Calculations with HSE06 in the unnamed code are used to find out which biaxial strain in the (100) plane brings the minimum direct gap of Zn2GaCuTe4 (I-42m) to 1.636 eV, to within 0.008 eV. Calculations can only be carried out at the following settings: -1.6, -0.8, 0, +0.8 and +1.6 %.

The first run, at 0 %, gives 1.682 eV.
Because the result is too high and the direction is not yet known, a second run is made at +1.6 %. This gives 1.555 eV.
Drawing a straight line through the last two results puts the target at about +0.58 %. The closest available setting is +0.8 %, and there the value is 1.636 eV.
The result is within the tolerance, so the search is complete after three runs.